### Searching crystals of space group Cmcm for a chosen maximum zone-centre phonon frequency without LO shift

Among 11 crystals of space group Cmcm, we looked for a crystal whose maximum zone-centre phonon frequency without LO shift came to 613.27 cm⁻¹, to within 20.00 cm⁻¹, running PBEsol in VASP for one candidate at a time.

Here is the bulk modulus for each candidate, as known from earlier calculations.

\begin{tabular}{lr}
\hline
candidate & bulk modulus (GPa) \\
\hline
CsAgO & 22.29 \\
YGa & 73.19 \\
K2AuP & 25.06 \\
NbB & 278.82 \\
BaSi & 36.16 \\
CaSi & 56.86 \\
TlCl & 21.08 \\
Ag2Se & 29.07 \\
Al2Co & 148.26 \\
SrSi & 47.25 \\
NiB & 282.66 \\
\hline
\end{tabular}

The choice was guided by earlier results for crystals of space group Cmcm, where those with a higher bulk modulus mostly also had a higher maximum zone-centre phonon frequency without LO shift.

We started with YGa, which gave 204.84 cm⁻¹. It was too low, so we went for a crystal with a higher bulk modulus. That was NiB, at 282.66 GPa, and it came out at 790.66 cm⁻¹. It was too high, so we went for a crystal with a lower bulk modulus. That was Al2Co, at 148.26 GPa, and it came out at 463.99 cm⁻¹. With the result below the target, we chose NbB, which had a higher bulk modulus at 278.82 GPa, and got 623.81 cm⁻¹. So this crystal was the one, and the search ended.